This search asks at which thickness of a film with (100) faces the surface energy of Si2GeC (Pmn2_1) reaches 0.44 J/m², within 0.02 J/m². PBE calculations in GPAW answer it. For this question, the data set offers runs at 5, 6.7, 8.4 and 10 Å and nowhere else.

We start at 5 Å and obtain 0.91 J/m². A value that is too high at the outermost setting leaves only one direction open. The search therefore tries 6.7 Å next and obtains 0.64 J/m². That step points the right way but falls short, so we go further, to 8.4 Å, which yields 0.56 J/m². The direction is right but the step is too small. A run further on, at 10 Å, gives 0.45 J/m². The result is close enough to the target, and no further run is needed.